Using LDA in VASP, we look for the strain along [001] under uniaxial stress at which the density of W2Si3Ge (I4_1md) equals 10.61 g/cm³ to within 0.01 g/cm³. Keep in mind that calculations are available only at -1, 0, +1 and +2 %, so the answer has to be one of these settings.

The calculation at 0 % comes out at 10.67 g/cm³. So far the result is too high. Recall that stretching a crystal usually lowers its density. Following that, we try +2 % next and obtain 10.54 g/cm³.

From the last two runs, a linear estimate gives roughly +0.9 %. The closest available choice is +1 %, where we find 10.61 g/cm³. At +1 % we obtain 10.61 g/cm³, which is close enough to 10.61 g/cm³. The search took three runs.